### Selecting crystals of space group C2 by effective electron mass

For 12 crystals of space group C2, the question is which one has an effective electron mass of 1.201 mₑ within 0.040 mₑ. Runs use PBEsol with VASP, one crystal at a time.

Earlier calculations provide the band gap for all candidates, as shown here.

| candidate | band gap (eV) |
|---|---|
| ZrTi2O6 | 3.744 |
| BaLaBiH8 | 0.842 |
| Zr2SiGeO8 | 4.792 |
| MgCdSi4Sn2O12 | 3.165 |
| Hf2Se3S | 1.616 |
| ZnIn2Te2Se2 | 0.589 |
| MgCdHg4Se6 | 0.653 |
| Cd2SiGeAs2P2 | 0.739 |
| Sn2SeS3 | 1.505 |
| K2Hg3Sn2S8 | 1.271 |
| Na6HS2Cl | 2.554 |
| CdSi2GeO7 | 3.095 |

The candidates are crystals of space group C2. Earlier results for crystals of space group C2 indicate that a larger band gap mostly comes with a larger effective electron mass, and this guides which candidate is tried.

The search begins with CdSi2GeO7, whose effective electron mass comes out at 0.361 mₑ.

This is too low, so a crystal with a larger band gap is next: ZrTi2O6, with 3.744 eV. It gives 1.226 mₑ.

This crystal is the one sought, and the search ends after two runs.